This section searches 12 crystals that contain titanium for a density of 4.8 g/cm³, with a tolerance of 0.1 g/cm³. We compute the density of one candidate after another with r2SCAN in the unnamed plane-wave code. We know the mean atomic mass of all candidates in advance, as the table below shows.

| candidate | structure | mean atomic mass (u) |
|---|---|---|
| TiSnO4 | Cmmm | 38 |
| ZrTiGe2O6 | Pmm2 | 38 |
| Ti2Pd | I4/mmm | 67 |
| TiNi4PbO8 | F-43m | 44 |
| ZrHfTi2Si4 | Pmmm | 60 |
| Ti4CoNi2IrSi4 | Pm | 56 |
| ZrTiSi2 | Cmmm | 49 |
| TiAl2Pt | Heusler | 74 |
| TiMoSi | Fmmm | 57 |
| TiMo2Si6 | C222 | 45 |
| SrTiAl2O6 | P4/mmm | 29 |
| Ti3CN2 | C2/m | 31 |

The choice of candidates draws on earlier results for crystals that contain titanium: within this group, a higher density mostly accompanies a higher mean atomic mass. We begin with Ti3CN2, which gives 5.3 g/cm³. The value lies above the target. We therefore choose SrTiAl2O6, with a lower mean atomic mass of 29 u, and obtain 4.8 g/cm³. The crystal therefore satisfies the condition, and the search stops here.